The mean nearest-neighbour distance of crystals of space group P-6m2 and the search for a wanted value

This section follows a search among 10 crystals of space group P-6m2 for a mean nearest-neighbour distance of 2.4478 Å, within 0.0200 Å, in which the candidates are calculated one at a time with PBEsol in VASP.

What is known in advance is the mean atomic mass of each candidate, set out below.

```
candidate,mean atomic mass (u)
TiMo2CN2,46.6
AlInSn4N2,80.6
InNi4Si,62.9
GaInBi2S6,79.5
Co3Ru,69.5
Cu6AgPt,85.5
Co2SbP,67.7
Fe2CoNi,57.3
Cu3Pd3Sn2,93.4
Ti2GeO3,36.1
```

In earlier results for crystals of space group P-6m2, the mean atomic mass and the mean nearest-neighbour distance have mostly risen together, so that a higher mean atomic mass points to a larger mean nearest-neighbour distance. This serves as a guide for the search.

1. Taking Cu3Pd3Sn2 as the first candidate, we obtain a mean nearest-neighbour distance of 2.6843 Å.
2. The value is above the target, and the next candidate is therefore Co3Ru, whose mean atomic mass of 69.5 u is lower. Its result is 2.4466 Å.

The value lies within the tolerance, so this is the crystal the search was meant to find.